A search through crystals that contain tantalum for a given volume per atom

Calculations with WC in SIESTA, one candidate at a time, are used to find which of 11 crystals that contain tantalum has a volume per atom of 10.905 Å³, allowing 0.300 Å³.

Each candidate comes with a known mean atomic mass, collected in the table below.

| candidate | structure | mean atomic mass (u) |
|---|---|---|
| Hf3Ta5Si8 | Pm | 104.06 |
| TaAs | I4_1md | 127.94 |
| Sr2TaBiO6 | Amm2 | 66.12 |
| TaAl | R-3m | 103.97 |
| TaNbCo6 | P4/mmm | 78.43 |
| TaMo4 | Fmmm | 112.95 |
| TaO2 | I4_1/amd | 70.98 |
| TaNb3Ge4Sn2Sb2 | I4mm | 102.59 |
| K2TaNbSe6 | P4/mmm | 82.59 |
| Li2TaNbO6 | R3 | 38.37 |
| TiTaO4 | Cmmm | 48.80 |

For crystals that contain tantalum, previous calculations show that those with a higher mean atomic mass usually also have a larger volume per atom, and the search makes use of this trend. The first candidate is K2TaNbSe6, and its volume per atom comes out at 26.142 Å³. That is too high, so the next candidate should have a lower mean atomic mass: Li2TaNbO6, with 38.37 u. It gives 10.580 Å³. A linear estimate places the target at a mean atomic mass of around 39.29 u, so the next candidate is TiTaO4, whose mean atomic mass is 48.80 u. It gives 11.083 Å³. This result is close enough to the target of 10.905 Å³, which makes this crystal the one sought.